Goal: an ionisation energy of 5.6 eV, to within 0.1 eV. The candidates are 12 sheets that contain platinum. PBE calculations in VASP are run for one at a time.

We start from earlier calculations. They give the following band gap for the candidates.

| candidate | band gap (eV) |
|---|---|
| PtSn2S6 | 1.5 |
| MnPtSe4 | 0.3 |
| MnPtS4 | 0.7 |
| PtO2 | 1.7 |
| Zr2PtSnSe8 | 0.4 |
| ZrTiPt2S8 | 0.6 |
| ZrPt2Se2S4 | 1.2 |
| MnPtSe2S2 | 0.4 |
| ZrHf2PtS8 | 0.9 |
| PtSn3S8 | 1.6 |
| PtTe2 | 0.7 |
| ZrHfPtS6 | 1.4 |

We can use a trend here. Earlier results for sheets that contain platinum show that the ionisation energy is mostly higher where the band gap is larger. This points to the next candidate.

The search begins with ZrHf2PtS8. It gives 6.3 eV. That is too high. So a crystal with a smaller band gap comes next: Zr2PtSnSe8, whose band gap is 0.4 eV. It gives 5.6 eV. Close enough. This is the crystal with a result near 5.6 eV, and no more candidates are needed.